Calculations with PBEsol in VASP 6.6.1 are used to find the pressure at which Cd3SbAs (Cmme) has a density of 7.224 g/cm³. A deviation of up to 0.040 g/cm³ is accepted. Only 0, 1.5, 3 and 4.5 GPa are possible as settings for the runs.

Starting at 0 GPa, the calculation gives 6.465 g/cm³. So far the result is too low. It is known that pressure raises the density. This points to 1.5 GPa as the next setting, which gives 6.724 g/cm³. By a linear estimate from the last two runs, the target lies at about 4.4 GPa. The next run uses the nearest setting, 4.5 GPa, and gives 7.220 g/cm³. That lies within the tolerance around the target of 7.224 g/cm³. The search stops here.

The following table gives each run in sequence, from first to last.

```
pressure (GPa)  density (g/cm³)
0                         6.465
1.5                       6.724
4.5                       7.220
```